## Tuning the density of Pt3IrSi4 (Pm) by biaxial strain in the (001) plane

This section determines the biaxial strain in the (001) plane for which the density of Pt3IrSi4 (Pm) is 12.68 g/cm³ within 0.04 g/cm³. All runs use MACE-MPA-0 in MACE. Runs are available at -3, -1.5, 0, +1.5 and +3 % and at no intermediate or further settings.

A first run at 0 % results in 12.29 g/cm³. Because stretching a crystal usually lowers its density, a value that is too low indicates which side to search. The next setting was −1.5 %, and the result was 12.48 g/cm³. A straight line through the last two runs reaches the target at about −3.1 %. The nearest available setting is −3 %, which gives 12.68 g/cm³. This meets the target within the tolerance. The search stops here, with three runs made in total.